This entry searches 13 crystals of four elements for one with a band gap of 1.47 eV, within 0.10 eV. Candidates are calculated one by one with HSE06@PBE in GPAW. Before these calculations, all structures had been relaxed with PBE.

For every candidate, the mean atomic mass is already known. It is listed below.

```
candidate            mean atomic mass (u)
YInB2N4 (Cm)                           35
Lu6TaNbO14 (C2/m)                      70
Cs2Au2Br3Cl3 (Fmm2)                   101
TaNbH2O6 (R-3)                         37
BaCaSeO (P4/mmm)                       68
Ga2InBN4 (P3m1)                        40
Cs2BaPbCl6 (P4/mmm)                    82
ZnPb5Se2S4 (C2/m)                     116
HfSi4GeN8 (I-4)                        34
GaInBN3 (P3m1)                         40
MgZn6CdO8 (Cm)                         41
ZnCd3Te2Se2 (Cmm2)                    102
Y3Al2GaO9 (P-3m1)                      36
```

For crystals of four elements, earlier results indicate that the band gap is mostly smaller where the mean atomic mass is higher. The search uses this to decide which candidate to try.

The search starts with TaNbH2O6. The result is 3.94 eV. Above the target. A higher mean atomic mass is needed, so Cs2Au2Br3Cl3 comes next, with 101 u. Its result is 1.47 eV. That matches 1.47 eV. Search done after two runs.